**Finding the biaxial strain in the (11-20) plane that gives Ga3AsPN (P3m1) a chosen volume per atom**

Here the task is to find the biaxial strain in the (11-20) plane that brings the volume per atom of Ga3AsPN (P3m1) to 18.320 Å³, with a tolerance of 0.040 Å³. The runs are done with PET-OMAD-S in UPET. Keep in mind that the only settings I am able to compute are 0, +1.2, +2.4 and +3.6 %.

At +3.6 % I obtain 18.599 Å³. I have a value that is too high. Because stretching a crystal usually gives it more volume, the next setting to try is +1.2 %, and it yields 18.083 Å³. A straight line through the last two runs reaches the target at about +2.3 %. The nearest setting available is +2.4 %, which gives 18.340 Å³. This is near enough to 18.320 Å³, and the search is finished.

I collect every run from the steps above in the following table, in the order in which they were made.

```
strain (%)  volume per atom (Å³)
3.6                       18.599
1.2                       18.083
2.4                       18.340
```